## Finding the biaxial strain in the (100) plane that gives YSc2N3 (C2/m) its wanted mean nearest-neighbour distance

Which biaxial strain in the (100) plane gives YSc2N3 (C2/m) a mean nearest-neighbour distance of 2.3105 Å, within 0.0020 Å, is the question here, and calculations with r2SCAN in VASP settle it. Only the settings 0, +1, +2 and +3 % enter the calculations, so the answer must come from among them.

Starting at +3 %, we find 2.3212 Å.

The current result is too high, and stretching a crystal usually moves its atoms apart. The next run therefore uses +1 % and yields 2.3019 Å.

From the last two runs, a linear estimate gives about +1.9 %. The nearest setting we can use is +2 %, which yields 2.3116 Å.

This is within the tolerance of the target value, so the search ends.